**Identifying a crystal with a target formation energy among crystals that contain potassium**

The task was to identify which of 11 crystals that contain potassium has a formation energy of -0.374 eV/atom within 0.070 eV/atom. The formation energy was computed successively for individual candidates with PBEsol in GPAW 26.7.0.

Values of the mean nearest-neighbour distance from earlier calculations are collected for all candidates in the following table.

```
candidate,structure,mean nearest-neighbour distance (Å)
KLiZnS2,I-4m2,2.5747
K10Au2As3P,P3m1,2.9612
K4NiPdAs4,C2/m,2.7346
K2Mg2SbP,P4mm,2.9766
KNa2Sb,Heusler,3.3228
K3NaTe2O6,P-3,2.1380
K2LiInCl6,P4/mmm,2.6274
KNa2BiF6,Fm-3m,2.4703
CsKZnSe2,P-4m2,2.9053
CsKPdF6,F-43m,2.1821
KNaTeO3,P3,2.0974
```

For crystals that contain potassium, earlier results indicate that the formation energy is mostly higher where the mean nearest-neighbour distance is larger. The search made use of this relation. For K3NaTe2O6, the first candidate, the calculation yields -1.540 eV/atom. As the result falls short of the target, we turned to a crystal with a larger mean nearest-neighbour distance, namely K4NiPdAs4 (2.7346 Å), which yields -0.445 eV/atom. Fitting a straight line to the last two points, the target corresponds to a mean nearest-neighbour distance near 2.7733 Å. CsKZnSe2, at 2.9053 Å, is the nearest candidate left and yields -0.547 eV/atom. The value for CsKZnSe2 departs further from the target, against the expected trend, so the mean nearest-neighbour distance evidently does not determine the outcome alone. With the value below the target, the search moved to K2Mg2SbP, a crystal with a larger mean nearest-neighbour distance (2.9766 Å), which gives -0.606 eV/atom. Contrary to the rule of thumb, the result for K2Mg2SbP moved away from the target, indicating that the mean nearest-neighbour distance is not the only factor. To raise the result, we selected a crystal with a larger mean nearest-neighbour distance: KNa2Sb, at 3.3228 Å. Its calculation yields -0.441 eV/atom. With the tolerance met, this crystal is identified as the one sought.